**Search for a target Fermi velocity among crystals of the CsCl type**

To identify which of 13 crystals of the CsCl type has a Fermi velocity of 4.109 ×10⁵ m/s within 0.300 ×10⁵ m/s, we compute the Fermi velocity of individual candidates sequentially with PBEsol in ABINIT. Structural relaxation preceded the present calculations and was carried out with PBE. The mean atomic mass of each candidate, already known, is listed below.

```json
[
  {"candidate": "LuHg", "mean atomic mass (u)": 188},
  {"candidate": "AlCo", "mean atomic mass (u)": 43},
  {"candidate": "FePd", "mean atomic mass (u)": 81},
  {"candidate": "FeCo", "mean atomic mass (u)": 57},
  {"candidate": "TiCo", "mean atomic mass (u)": 53},
  {"candidate": "RuMo", "mean atomic mass (u)": 99},
  {"candidate": "MnFe", "mean atomic mass (u)": 55},
  {"candidate": "PbTe", "mean atomic mass (u)": 167},
  {"candidate": "InAg", "mean atomic mass (u)": 111},
  {"candidate": "HfCo", "mean atomic mass (u)": 119},
  {"candidate": "InAu", "mean atomic mass (u)": 156},
  {"candidate": "LuMg", "mean atomic mass (u)": 100},
  {"candidate": "LuAu", "mean atomic mass (u)": 186}
]
```

Within crystals of the CsCl type, a higher mean atomic mass has mostly been found together with a higher Fermi velocity in previous results, and this observation informs which candidate is examined next.

The search starts with RuMo, which gives 3.170 ×10⁵ m/s. With the result too low, InAg is selected for its higher mean atomic mass (111 u). Its calculated value is 12.087 ×10⁵ m/s. A linear estimate from the two most recent results suggests a mean atomic mass of approximately 100 u. The nearest remaining candidate is LuMg, with 100 u, which yields 3.936 ×10⁵ m/s. Its result meets the target of 4.109 ×10⁵ m/s, so this is the crystal that was looked for.